Calculations with SCAN in VASP are used to find the biaxial strain in the (001) plane at which the Fermi velocity of Hf2Au (I4/mmm) comes to 5.81 ×10⁵ m/s, allowing a deviation of 0.06 ×10⁵ m/s. These calculations start from structures that had been relaxed with PBEsol. Only the settings -1.5, -0.75, 0, +0.75 and +1.5 % are accessible to calculation.

A first calculation at 0 % yields 5.30 ×10⁵ m/s. As the result is too low and its dependence on the setting is not yet known, a second run is carried out at +1.5 %. The value obtained is 4.64 ×10⁵ m/s. Drawing a straight line through the two most recent results, one expects the target at roughly -1.16 %. At -1.5 %, the nearest setting to this, the value is 5.78 ×10⁵ m/s. The deviation from the target is within the tolerance, and the search ends here.

For reference, every run is collected below in the order of execution.

| strain (%) | mean Fermi velocity (×10⁵ m/s) |
|---|---|
| 0 | 5.30 |
| 1.5 | 4.64 |
| -1.5 | 5.78 |